# Biaxial strain in its plane required for a target ionisation energy in Pt2SnSe6 (single layer)

This search finds the biaxial strain in its plane for which Pt2SnSe6 (single layer) reaches an ionisation energy of 5.462 eV, with a tolerance of 0.006 eV. Runs use PBEsol in VASP. Runs are possible only at 0, +0.5, +1 and +2 %.

Run 1 is at 0 %: 5.429 eV. The opening run at the end of the available range fell short of the target. With one side excluded, +1 % is tried next. It gives 5.495 eV.

A linear estimate from the last two runs puts the target at about +0.50 %. The run at +0.5 %, the closest setting, gives 5.463 eV. The result lies within the tolerance, and no further runs are needed.